Finding the share of Mg replaced by Li at which Mg (hcp) reaches a target Grüneisen parameter

Calculations with PBEsol in VASP 6.6.1 were used to determine the share of Mg replaced by Li at which Mg (hcp) attains a Grüneisen parameter of 0.774, within 0.030. Within this study, runs can be made at 0, 12.5, 62.5, 87.5 and 100 % and at no other setting.

Starting from 0 %, we obtain 1.508. 12.5 % was tried next, because the first run, made at the end of the range of settings, gave a value that was too high and left candidates on one side only. It gave 1.405.

From a straight line through the two most recent points, the target lies at roughly 89 %. At 87.5 %, the closest setting available, we obtain 0.851. At 100 %, the setting closest to the linear estimate of 98 %, the result is 0.787. The result agrees with the target of 0.774 within the tolerance, so the search stopped here.